**Tuning the mean nearest-neighbour distance of YScN2 (C2/m) by strain along [010] under uniaxial stress**

Which strain along [010] under uniaxial stress gives YScN2 (C2/m) a mean nearest-neighbour distance of 2.2874 Å within 0.0010 Å? Calculations with MACE-MPA-0 in MACE 0.3.16 answer this. No settings other than -4.5, -3, -1.5 and 0 % can be run.

We start at 0 % and obtain 2.3070 Å.

The value so far is too high. Since stretching a crystal usually moves its atoms apart, the next run uses −1.5 %, which gives 2.3019 Å.

The last two runs, joined by a straight line, point to about −5.8 %. At −4.5 %, the nearest setting available, the result is 2.2876 Å.

With the result this close to 2.2874 Å, within the tolerance, no further runs are needed. The search took three runs.